### Screening crystals of space group Imm2 for a required density of states near the Fermi level

The task is to find which of 9 crystals of space group Imm2 has a density of states near the Fermi level of 0.310 states/eV per atom, within 0.006 states/eV per atom. The density of states near the Fermi level is computed with LAK in VASP, one candidate at a time.

Previous calculations provide the volume per atom for every candidate:

```
candidate   volume per atom (Å³)
TiVWN3                       9.8
Ta3WN2                      13.2
CoPtRuSi6                   14.3
TiTaNbN3                    10.6
Ti2Ta2NbC5                  11.1
SrAl2In2                    26.2
Hf2NbCN2                    11.8
Hf2Ta2NbC5                  11.9
Si2GeSnC2                   15.5
```

We rely on a trend seen earlier for crystals of space group Imm2: where the volume per atom is larger, the density of states near the Fermi level is mostly lower. This helps decide which candidate comes next.

1. Starting with TiTaNbN3, we obtain 0.327 states/eV per atom.
2. Since the value is too high, the next choice is Hf2NbCN2, whose volume per atom of 11.8 Å³ is larger. It yields 0.286 states/eV per atom.
3. According to a straight line through the two most recent results, the target corresponds to a volume per atom of about 11.1 Å³. The candidate closest to this value is Ti2Ta2NbC5, with 11.1 Å³, and it produces 0.312 states/eV per atom.

This crystal meets the target of 0.310 states/eV per atom within the tolerance, so it is the one we were looking for, found after three runs.